The task is to find, among 11 crystals that contain aluminium, one whose effective hole mass is 0.471 mₑ to within 0.010 mₑ. Each candidate is calculated in turn with r2SCAN+D4 in VASP 6.6.1.

For each candidate, the band gap is known from previous calculations. We list these values first.

| candidate | band gap (eV) |
|---|---|
| Al2SbP (P3m1) | 0.7 |
| AlSe (C2/m) | 1.6 |
| AlSb (wurtzite) | 1.4 |
| AlAs (wurtzite) | 2.1 |
| AlP (wurtzite) | 2.3 |
| Al2SbAs (P3m1) | 0.8 |
| AlInAsP (Pmm2) | 1.5 |
| Al2Ga3N5 (R3m) | 2.8 |
| Al4SbAs3 (Amm2) | 1.1 |
| Al2AsP (R3m) | 1.7 |
| AlGa3As3P (Amm2) | 1.5 |

For crystals that contain aluminium, earlier results give a useful rule: the band gap and the effective hole mass mostly rise together, so a larger band gap points to a larger effective hole mass. We let this guide the search.

For AlInAsP, our first candidate, the calculation gives 0.230 mₑ. That is too low, so we turn to a crystal with a larger band gap: Al2Ga3N5, with 2.8 eV. It gives 0.584 mₑ. Fitting a straight line through the last two points, we aim for a band gap of about 2.4 eV. That leads us to AlP (2.3 eV), which gives 0.466 mₑ. This crystal meets the target of 0.471 mₑ within the tolerance, so it is the one we were looking for. The search took three runs.